# Which of the crystals of space group F-43m has the wanted band gap

This search goes through 13 crystals of space group F-43m to find a band gap of 2.21 eV, within 0.20 eV. We calculate the band gap with HSEsol in VASP for one crystal at a time. A relaxation with PBEsol precedes these calculations and supplies the structures.

For every candidate, we already know the mean atomic mass, listed here:

| candidate | mean atomic mass (u) |
|---|---|
| RbKNiF6 | 33.03 |
| SiCO4 | 17.35 |
| LaTiAlPbO6 | 51.70 |
| InMo4Se8 | 86.95 |
| CsKPtF6 | 53.45 |
| Mg4SiSnO8 | 26.57 |
| Mg4ZrSnO8 | 31.08 |
| Li2ZnGe | 37.97 |
| CsKPdF6 | 43.60 |
| KLaHfPbO6 | 65.97 |
| CsKNiF6 | 38.30 |
| ZrSiO4 | 30.55 |
| BaSrHfTiO6 | 54.73 |

The choice follows a trend from earlier results for crystals of space group F-43m: those with a higher mean atomic mass mostly have a smaller band gap.

For SiCO4, the first candidate, the calculated band gap is 7.59 eV. Since the value is too high, we choose KLaHfPbO6, with a higher mean atomic mass of 65.97 u. The calculation gives 4.34 eV. Too high, so we pick a crystal with a higher mean atomic mass, namely InMo4Se8 at 86.95 u. It yields 0.00 eV. The search ends here without a match. The results so far, together with the rule that guides the search, place the wanted crystal at a mean atomic mass between 65.97 u and 86.95 u, but none of the untried candidates falls in that range. The closest result is that of KLaHfPbO6, at 4.34 eV.